### On the choice of strain along [1-100] under uniaxial stress that gives NiO (R-3m) a desired maximum zone-centre vibration frequency

The question here is at which strain along [1-100] under uniaxial stress the maximum zone-centre vibration frequency of NiO (R-3m) reaches 730.7 cm⁻¹, within 0.8 cm⁻¹, and calculations with rigid-ion Morse in LAMMPS 22 Jul 2025 are used to answer it. It should be kept in mind that the available settings are restricted to -2, -1, 0, +1 and +2 %, and no calculation can be performed between or beyond them.

The first run, at -1 %, gives 726.5 cm⁻¹. This is too low, and since a single run does not show which way to go, a second run is made at -2 %. It gives 730.6 cm⁻¹. This meets the target 730.7 cm⁻¹ within the tolerance, which concludes the search after two runs.